Using VASP with PBEsol, we determine the biaxial strain in the (11-20) plane at which the mean nearest-neighbour distance of CoRh (R-3m) comes to 2.41 Å, allowing a tolerance of 0.01 Å. Runs are limited to -3, -2, -1 and 0 %, and no intermediate settings are available.

Starting at 0 %, we obtain 2.49 Å. So far the value is too high. It is known that stretching a crystal usually moves its atoms apart. The search therefore moves to -1 %, which gives 2.47 Å. Moving further in the same direction, to -2 %, is the next step, since the last one was right but insufficient. It gives 2.44 Å. Drawing a straight line through the two most recent points gives about -3.0 % for the target. The closest setting we can use is -3 %, and it yields 2.42 Å. The target value is thus reached within the tolerance, and the search ends at this point.